Out of 11 crystals that contain thallium, which one has a formation energy of -1.449 eV/atom (within 0.080 eV/atom)? To find out, we calculated the formation energy for the candidates one after the other, using PBE in the unnamed plane-wave code.

Here is the mean atomic mass of each candidate, which is known before the search starts.

| candidate | mean atomic mass (u) |
|---|---|
| Sc3Tl (Cu3Au type) | 84.81 |
| Nd3Tl (Cu3Au type) | 159.28 |
| ScTl3C3 (P6_3/mmc) | 99.16 |
| CsTlSnF6 (P3m1) | 63.33 |
| Li3TlTe3 (Pm-3m) | 86.86 |
| La3Ga2TlPd3 (P-6) | 119.98 |
| Al2TlCuO4 (P-6m2) | 48.24 |
| Tl4CdAs4Se (R3m) | 130.86 |
| Tl2Te5 (I4/m) | 149.54 |
| Ba2Tl2CuO6 (I4/mmm) | 76.63 |
| Tl2CuPb2O6 (I4/mmm) | 89.34 |

Previous results for crystals that contain thallium suggest that the mean atomic mass and the formation energy tend to rise together: a higher mean atomic mass mostly means a higher formation energy. We let this guide our choice.

1. First we calculated Tl4CdAs4Se: -0.013 eV/atom.
2. Since this is too high, the next candidate should have a lower mean atomic mass. We chose Ba2Tl2CuO6 (76.63 u) and got -1.398 eV/atom.

This crystal fits the target of -1.449 eV/atom, and the search ends after two runs.